Identifying crystals of three elements with a target Debye temperature

This study searches 11 crystals of three elements for a Debye temperature of 293 K within 10 K. Each candidate is evaluated in turn with MACE-MPA-0 as implemented in MACE 0.3.16. Earlier calculations provide the volume per atom for every candidate, as summarised in the following table.

| candidate | structure | volume per atom (Å³) |
|---|---|---|
| Nb2GeO6 | R3 | 14.09 |
| TaNbCo4 | F-43m | 12.76 |
| LuYO3 | P3m1 | 13.27 |
| MnMo2Si | Heusler | 13.40 |
| GeSn2S3 | P-3m1 | 23.40 |
| InAsO3 | R3m | 16.10 |
| Ge2SnN4 | P2_1/m | 14.08 |
| Zr5P3C2 | R-3m | 15.97 |
| GaInAs2 | P-4m2 | 26.68 |
| AlCuO2 | P6_3/mmc | 10.32 |
| MgGe2B2 | Pnnm | 14.83 |

Among crystals of three elements, previous calculations show that a larger volume per atom generally accompanies a lower Debye temperature. The selection is informed by this correlation.

GeSn2S3 is calculated first and gives 261 K.

The result is below the target, so Zr5P3C2, with a smaller volume per atom of 15.97 Å³, is calculated next and gives 555 K.

As this exceeds the target, a crystal with a larger volume per atom is chosen next: InAsO3, with 16.10 Å³, which gives 295 K.

The target is reproduced within the tolerance, and this crystal is accordingly selected.